We want to find the strain along [001] under uniaxial stress that brings the density of SnO2 (rutile) to 7.03 g/cm³, give or take 0.01 g/cm³, using rigid-ion Morse in LAMMPS. Runs can be done at -3, -2, -1 and 0 %, but not at any setting in between or beyond.

The first run, at 0 %, gives 6.97 g/cm³.

So far the value is too low. Since stretching a crystal usually lowers its density, the next setting to try is -1 %, which gives 7.00 g/cm³.

From a straight line through the two latest results, the target should be reached at about -2.0 %. Running at -2 %, the nearest option, gives 7.04 g/cm³.

This lies within the tolerance, and we stop here after three runs.